# Search over biaxial strain in the (0001) plane for a target in-plane stress in SiO2 (P3_221)

This section determines the biaxial strain in the (0001) plane required for SiO2 (P3_221) to reach an in-plane stress of 1.0 GPa within 0.2 GPa. All runs were performed in VASP at the PBEsol level. No settings other than -2.4, -1.2, +1.2 and +2.4 % are accessible in the calculations.

The first setting tested was -2.4 %, giving -2.1 GPa.

It is known that more stretching needs more tensile stress. Because the current value is too low, +1.2 % was chosen next, and it yielded 0.9 GPa. With this result inside the tolerance, the search was concluded after two runs.